Problem: for HfB2 (P6/mmm), which biaxial strain in the (0001) plane brings the minimum optical phonon frequency to 446.23 cm⁻¹ within 0.60 cm⁻¹? Each trial is a PBEsol calculation in Quantum ESPRESSO 7.5. Only the settings 0, +0.8, +1.6 and +2.4 % can be used for runs.

At 0 %, the first run gives 450.15 cm⁻¹. An end setting was used first and its value is too high. Only one side is left to search, and +1.6 % comes next, with 442.56 cm⁻¹.

A straight line through the last two runs reaches the target at about +0.83 %. The nearest available setting is +0.8 %, which gives 446.21 cm⁻¹. This lies within the tolerance, so the search ends after three runs.